This search concerns RuMo4 (I4/mmm). We want its volume per atom to come to 15.528 Å³, within 0.020 Å³, by choosing the pressure. Each setting is calculated with PBE in VASP 6.6.1. Settings in between cannot be run. The allowed settings are 0, 1.5, 3 and 4.5 GPa.

We start at 4.5 GPa. The result is 15.389 Å³.

The result so far is too low. We know that pressure lowers the volume per atom. So the next run uses 1.5 GPa. It gives 15.563 Å³.

One result at 1.5 GPa and one at 4.5 GPa enclose the target. The next setting, 3 GPa, lies between them. It gives 15.475 Å³.

The target, 15.528 Å³, falls between the results for 1.5 GPa and 3 GPa. No setting lies between these two. Neither result is close enough. The best available is 1.5 GPa, which gives 15.563 Å³. Linear interpolation puts the target at about 2.1 GPa.